Of 12 barium-doped crystals that contain oxygen, one is sought whose maximum gap near the Fermi level comes to 3.2 eV, within 0.1 eV. Each candidate is calculated in turn with PBEsol in the unnamed code. The table gives the change in volume per atom of the candidates, known from earlier calculations.

```json
[
  {"candidate": "LaTaO4", "crystal structure": "Cmc2_1", "defect": "Ba-doped, cell of 24 atoms", "change in volume (%)": 1.5},
  {"candidate": "KLiTaNbO6", "crystal structure": "R3", "defect": "Ba-doped, cell of 40 atoms", "change in volume (%)": 1.4},
  {"candidate": "YTaO4", "crystal structure": "C2/c", "defect": "Ba-doped, cell of 24 atoms", "change in volume (%)": 5.9},
  {"candidate": "KPd2O3", "crystal structure": "R-3m", "defect": "Ba-doped, cell of 48 atoms", "change in volume (%)": 0.4},
  {"candidate": "KNbO3", "crystal structure": "P4mm", "defect": "Ba-doped, cell of 40 atoms", "change in volume (%)": -0.3},
  {"candidate": "ZrO2", "crystal structure": "P4_2/nmc", "defect": "Ba-doped, cell of 48 atoms", "change in volume (%)": 3.7},
  {"candidate": "La2O3", "crystal structure": "Ia-3", "defect": "Ba-doped, cell of 40 atoms", "change in volume (%)": 1.1},
  {"candidate": "SrSiO3", "crystal structure": "cubic perovskite", "defect": "Ba-doped, cell of 40 atoms", "change in volume (%)": 1.3},
  {"candidate": "Sr2GeO4", "crystal structure": "Ama2", "defect": "Ba-doped, cell of 28 atoms", "change in volume (%)": 1.9},
  {"candidate": "SrMoO4", "crystal structure": "I4_1/a", "defect": "Ba-doped, cell of 48 atoms", "change in volume (%)": 1.7},
  {"candidate": "NaLiAl2O4", "crystal structure": "C2/m", "defect": "Ba-doped, cell of 32 atoms", "change in volume (%)": 16.5},
  {"candidate": "LiLa2FeO6", "crystal structure": "R-3", "defect": "Ba-doped, cell of 40 atoms", "change in volume (%)": 1.0}
]
```

Earlier results for barium-doped crystals that contain oxygen show that those with a larger change in volume per atom mostly have a larger maximum gap near the Fermi level. This guides the choice among the candidates.

1. For the first candidate, Ba-doped KLiTaNbO6, the maximum gap near the Fermi level comes out as 2.2 eV.
2. This is too low, so the next candidate has a larger change in volume per atom: Ba-doped ZrO2, at 3.7 %. It gives 3.7 eV.
3. The last two results, joined by a straight line, call for a change in volume per atom near 2.9 %. Among those left, Ba-doped Sr2GeO4 (1.9 %) is closest. It gives 3.3 eV.

Its result meets the target of 3.2 eV within the tolerance, and the search among the crystals ends.